The task is to find a crystal with a minimum optical phonon frequency of 85 cm⁻¹, within 8 cm⁻¹, among 11 crystals that contain aluminium. Calculations run one by one with WC in SIESTA. Each candidate's mean atomic mass is known in advance:

\begin{tabular}{lrr}
\hline
candidate & structure & mean atomic mass (u) \\
\hline
TiAl & P4/mmm & 37.42 \\
LiAlO2 & R-3m & 16.48 \\
Al2GaAs3 & P3m1 & 58.08 \\
Al2NiRu & P4/mmm & 53.43 \\
Ta2Al3Co & R-3m & 83.63 \\
AlNiCu2 & F-43m & 53.19 \\
AlAuSn2 & P-3m1 & 115.34 \\
AlHO2 & Pmn2\_1 & 15.00 \\
AlInCu2O4 & P-3m1 & 41.61 \\
Al2AsP & R3m & 39.96 \\
VAlFe2 & Heusler & 47.40 \\
\hline
\end{tabular}

Earlier results for crystals that contain aluminium show a trend. Those with a higher mean atomic mass mostly have a lower minimum optical phonon frequency. This guides the choice of the next candidate.

Candidate 1 is AlHO2. The calculated minimum optical phonon frequency is 177 cm⁻¹. The result is above the target. VAlFe2 has a higher mean atomic mass (47.40 u) and is tried next. It gives 253 cm⁻¹. Unexpected: VAlFe2 ends up further from the target. The mean atomic mass is not the whole story. The search continues. To bring the value down I chose Ta2Al3Co, whose mean atomic mass of 83.63 u is higher. Its result is 98 cm⁻¹. The value is too high, so the search moves to a higher mean atomic mass. AlAuSn2 has 115.34 u, and its result is 79 cm⁻¹. This is the crystal the search was for. The search ends.